### A target elastic constant C44 among crystals with the spinel structure that contain oxygen

To find which of 11 crystals with the spinel structure that contain oxygen reaches an elastic constant C44 of 133 GPa within 2 GPa, calculations with PBE in VASP are made candidate by candidate.

The table below summarises the mean nearest-neighbour distance of the candidates, known from earlier calculations.

| candidate | mean nearest-neighbour distance (Å) |
|---|---|
| MgIn2O4 | 2.0958 |
| ZnGa2O4 | 2.0083 |
| Sc2ZnO4 | 2.0723 |
| In2CdO4 | 2.2191 |
| Sc2CdO4 | 2.1493 |
| Al2CuO4 | 1.9360 |
| Mg2PbO4 | 2.1052 |
| ZnIn2O4 | 2.1003 |
| Ga2CdO4 | 2.0608 |
| ZnAl2O4 | 1.9394 |
| CaRh2O4 | 2.1000 |

Since earlier results for crystals with the spinel structure that contain oxygen show a larger mean nearest-neighbour distance mostly going with a lower elastic constant C44, the candidates are chosen accordingly. The first candidate is In2CdO4, and its elastic constant C44 comes out as 59 GPa. Next, because the value is too low, comes ZnAl2O4, whose mean nearest-neighbour distance of 1.9394 Å is smaller. Its result is 134 GPa. Since this is within the tolerance of the target value, this crystal is the one that was looked for, found after two runs.